At which pressure does the mean nearest-neighbour distance of WMoO6 (P4/mmm) reach 1.881 Å, within 0.002 Å? Calculations with PET-OMat-S in UPET 0.3.1 answer this. Runs are possible at 0, 4, 8 and 12 GPa and at no other setting.

The search begins with a run at 0 GPa, which gives 1.915 Å.
The value so far is too high. Since pressure usually brings the atoms closer together, the next setting to try is 4 GPa, which gives 1.902 Å.
From a straight line through the two latest points, the target should be near 10.5 GPa. At 12 GPa, the nearest possible setting, we get 1.881 Å.
This meets the target of 1.881 Å within the tolerance, and the search ends.

The runs described so far are summarised in the following table, in the order they were made.

| pressure (GPa) | mean nearest-neighbour distance (Å) |
|---|---|
| 0 | 1.915 |
| 4 | 1.902 |
| 12 | 1.881 |